The aim is to find, among 10 films that contain chromium, one with a net spin moment per atom of 1.0 μB, to within 0.1 μB. The net spin moment per atom is calculated with PBE in Quantum ESPRESSO 7.5, one candidate at a time.

Below is the mean nearest-neighbour distance of each candidate, taken from earlier calculations.

```
candidate       crystal structure                   film  mean nearest-neighbour distance (Å)
CrTe(001)               rock salt                  8.6 Å                                 2.81
TaCrO4(100)                  Cmmm                  9.8 Å                                 1.92
VCrO4(110)                   Cmcm                 13.9 Å                                 1.75
ZrTiCrN3(010)                Imm2                  8.8 Å                                 2.09
CrSi(11-20)              P6_3/mmc                  4.2 Å                                 2.34
TiCrN2(110)                P4/mmm                  8.4 Å                                 2.04
CrAgS2(11-20)                 R3m                  3.5 Å                                 2.32
TiCrSe2(10-10)              P-3m1                  9.5 Å                                 2.55
ZrCrRu2(110)               P4/mmm                  6.7 Å                                 2.61
Cr2AsP(010)                     –  7 Å, P at the surface                                 2.38
```

For films that contain chromium, earlier data link a larger mean nearest-neighbour distance to a larger net spin moment per atom in most cases, and this steers the selection.

1. The search starts with TiCrN2(110), which gives 0.7 μB.
2. Below target. Next is CrSi(11-20), whose mean nearest-neighbour distance is larger, at 2.34 Å. It returns 1.0 μB.

This crystal is the one sought, and the search ends.